## Target band gap for SiO2 (I-42d): search over the biaxial strain in the (100) plane

Calculations with r2SCAN in VASP are used to find at which biaxial strain in the (100) plane the band gap of SiO2 (I-42d) comes to 6.40 eV, within 0.02 eV. Only the settings -2.4, -1.2, 0, +1.2 and +2.4 % can be used.

The search begins at 0 %, which gives 6.53 eV. This lies above the target. A second setting, +2.4 %, is tried to find the direction. The result is 6.26 eV. From a straight line through the last two points, the target lies at about +1.2 %. The run at +1.2 % gives 6.40 eV. The result meets the target of 6.40 eV within the tolerance. The search ends after three runs.

The following table gives every run in sequence.

| strain (%) | band gap (eV) |
|---|---|
| 0 | 6.53 |
| 2.4 | 6.26 |
| 1.2 | 6.40 |